We search for the number of layers that sets the minimum direct gap of ZrSeS (P3m1) to 1.150 eV within 0.007 eV. Each run uses LDA in PySCF. The crystal structures were relaxed beforehand with r2SCAN+D3(BJ). Calculations are available only at 1, 2, 3 and 5 layers.

We begin with 1 layer, which gives 1.190 eV. A value that is too high results from the first, extreme setting. Only the settings on one side stay in play. 3 layers follows and gives 1.119 eV. The values at 1 layer and 3 layers lie on either side of the target. A run at 2 layers in between yields 1.153 eV. With this result inside the tolerance, the search stops.